**Which of the crystals of space group P6_3/mmc has the wanted mean nearest-neighbour distance?**

We have 12 crystals of space group P6_3/mmc and want one with a mean nearest-neighbour distance of 2.36 Å, within 0.03 Å. The mean nearest-neighbour distance is calculated for one candidate at a time, with PET-OMat-S using UPET 0.3.1. Each candidate's mean atomic mass is known in advance. The values are as follows.

```
candidate,mean atomic mass (u)
AlAuO2,63.99
ScReC2,63.80
MnCoSi,47.32
CsCdBr3,97.01
AlCu3,54.41
ReC2,70.08
Ti3C2,33.52
CaCuAs,59.52
BaZrS3,64.95
Ti2Sn,71.48
AlInTe3,104.92
Li9Ge4,27.15
```

Since earlier results for crystals of space group P6_3/mmc show that a higher mean atomic mass mostly goes with a larger mean nearest-neighbour distance, we can use the mean atomic mass to guide the choice.

The search starts with AlInTe3, which gives 2.82 Å. This is too high, so a crystal with a lower mean atomic mass comes next: Ti2Sn, with 71.48 u. It gives 2.77 Å. This is above the target. A lower mean atomic mass should help. MnCoSi has a mean atomic mass of 47.32 u, and its result is 2.36 Å. Since the result lies within the tolerance of the target, this is the crystal we were searching for.